Screening point defects in crystals that contain tellurium for a target change in volume per atom

Goal: a change in volume per atom of -2.586 %, within 0.200 %, among 13 point defects in crystals that contain tellurium. Method PBEsol, program VASP, one crystal per run. From earlier calculations, distance to the site's neighbours is already available for each candidate:

```
candidate   crystal structure                      defect  mean distance to neighbours (Å)
CdHgTeSe                 Pmm2                    12.5% Sb                            2.718
Hg4Te3S                 P-43m   P-doped, cell of 32 atoms                            2.469
Cu2HgSiTe4              I-42m   B-doped, cell of 32 atoms                            2.303
Zn2CdTeS2                P3m1  Cl-doped, cell of 36 atoms                            2.730
AgInTe2                 I-42d  Bi-doped, cell of 32 atoms                            2.839
Zn2TeS                    R3m  Br-doped, cell of 28 atoms                            2.694
HgTe              zinc blende                      25% Sb                            2.989
Sb2Te3                   C2/m  Sn-doped, cell of 30 atoms                            3.112
HgCdTe2                 P-4m2  Ga-doped, cell of 32 atoms                            2.696
ZnAu2SnTe4              I-42m  Bi-doped, cell of 32 atoms                            2.988
ReTe2                    Pa-3                    12.5% Bi                            2.916
GaIn2Te2Se               P3m1  Al-doped, cell of 24 atoms                            2.741
Mg3ZnTe4                P-43m   I-doped, cell of 32 atoms                            3.012
```

Previous results for point defects in crystals that contain tellurium: larger distance to the site's neighbours, mostly larger change in volume per atom. Used to order the candidates.

Began with HgTe with 25% Sb, which gives 8.160 %. Above target. The next candidate, B-doped Cu2HgSiTe4, has a smaller distance to the site's neighbours of 2.303 Å and returns -2.615 %. This is the crystal sought. Search closed.